Finding the biaxial strain in the (110) plane that gives CdS (zinc blende) the wanted mean nearest-neighbour distance

We want the biaxial strain in the (110) plane that brings the mean nearest-neighbour distance of CdS (zinc blende) to 2.531 Å, allowing 0.001 Å either way. Calculations with Stillinger-Weber in LAMMPS 22 Jul 2025 settle this. Calculations are only available at the following settings: 0, +0.75, +1.5 and +2.25 %.

We start at 0 %, which gives 2.527 Å. So far the result is too low. We know that stretching a crystal usually moves its atoms apart, and that points the search toward +0.75 %. The run with +0.75 % gave 2.531 Å. With that, the result is within the tolerance and the search is done.